The pressure is sought at which HgO (C2/c) has a change in volume per atom of −9.047 % within 0.400 %. Each run is an rVV10 calculation in the unnamed code. The accessible settings are limited to 1.5, 3, 4.5 and 6 GPa.

A first run at 3 GPa yields −5.847 %. Too high. One run gives no direction, so a second is made at 4.5 GPa: −7.989 %.

The change went the right way but not far enough. At 6 GPa, further on, the result is −9.834 %. The search ends without a match. Settings 4.5 GPa and 6 GPa are neighbours whose results bracket −9.047 %, yet both fall outside the tolerance. Closest is 6 GPa, at −9.834 %, and a straight line between the two results meets the target near 5.4 GPa.